## Exercise: finding a target formation energy among crystals that contain tin

Using SIESTA 5.4.2 with LDA, we calculate the formation energy of 12 crystals that contain tin, one at a time, looking for a value of -2.102 eV/atom within 0.090 eV/atom. The following table gives the mean nearest-neighbour distance for each candidate, as found in earlier calculations.

```json
[
  {"candidate": "Nb3Ge2SnC2", "structure": "P3m1", "mean nearest-neighbour distance (Å)": 2.249},
  {"candidate": "Sn2TeSe3", "structure": "P-3m1", "mean nearest-neighbour distance (Å)": 2.802},
  {"candidate": "ZnSnAs2", "structure": "R3m", "mean nearest-neighbour distance (Å)": 2.492},
  {"candidate": "ZnSnSbAs", "structure": "I2_12_12_1", "mean nearest-neighbour distance (Å)": 2.535},
  {"candidate": "GeSnSe2", "structure": "P4/mmm", "mean nearest-neighbour distance (Å)": 2.887},
  {"candidate": "InNi3Sn2", "structure": "P6/mmm", "mean nearest-neighbour distance (Å)": 2.575},
  {"candidate": "CdSnO2", "structure": "I4mm", "mean nearest-neighbour distance (Å)": 2.165},
  {"candidate": "AuSn", "structure": "CsCl type", "mean nearest-neighbour distance (Å)": 2.992},
  {"candidate": "NbMoSn2Se3S5", "structure": "Cm", "mean nearest-neighbour distance (Å)": 2.483},
  {"candidate": "KZrTiSnO6", "structure": "Cm", "mean nearest-neighbour distance (Å)": 1.983},
  {"candidate": "MgSnO3", "structure": "I4/mcm", "mean nearest-neighbour distance (Å)": 2.075},
  {"candidate": "SiGeSn2O8", "structure": "I-4m2", "mean nearest-neighbour distance (Å)": 1.760}
]
```

Previous work on crystals that contain tin shows that a larger mean nearest-neighbour distance mostly comes with a higher formation energy, which gives us a sensible order in which to try the candidates.

We start with NbMoSn2Se3S5. Its formation energy is calculated to be -0.641 eV/atom. This is too high, so the next candidate should have a smaller mean nearest-neighbour distance: KZrTiSnO6, with 1.983 Å. It gives -2.631 eV/atom. A straight line through the last two results puts the target at a mean nearest-neighbour distance of about 2.116 Å. Of the remaining candidates, MgSnO3 comes nearest (2.075 Å), and it gives -2.144 eV/atom. That is within the tolerance, so the search ends here after three runs.